Question: at which biaxial strain in the (0001) plane does the density of PtS2 (CdI2 type) reach 8.262 g/cm³, within 0.005 g/cm³? The answer is obtained from PBE+D3(BJ) calculations in GPAW. Calculations are available only at -1.6, -0.8, 0, +0.8 and +1.6 %.

The first run, at 0 %, gives 8.332 g/cm³. It is known that stretching a crystal usually lowers its density. As the value so far is too high, the search continued with +0.8 %. The result was 8.301 g/cm³. A straight line through the last two runs reaches the target at about +1.81 %. The nearest available setting is +1.6 %, which gives 8.260 g/cm³. This satisfies the tolerance for the target value 8.262 g/cm³, and the search ends after three runs.